BaTiO3 (P4mm): finding the pressure that gives a chosen minimum direct gap

Which pressure puts the minimum direct gap of BaTiO3 (P4mm) at 1.962 eV, within 0.010 eV? Calculations with WC in FLEUR settle it. The structures were relaxed with PBEsol beforehand. Runs are only available at 0, 2, 4 and 8 GPa.

First run at 0 GPa, result 2.181 eV. The value from the first run, at the edge of the available settings, is too high. That leaves one direction only, and 4 GPa gives 2.067 eV. The last two runs, joined by a straight line, put the target near 7.7 GPa. The closest available, 8 GPa, gives 1.967 eV. That meets the target of 1.962 eV within the tolerance, so no further runs are needed.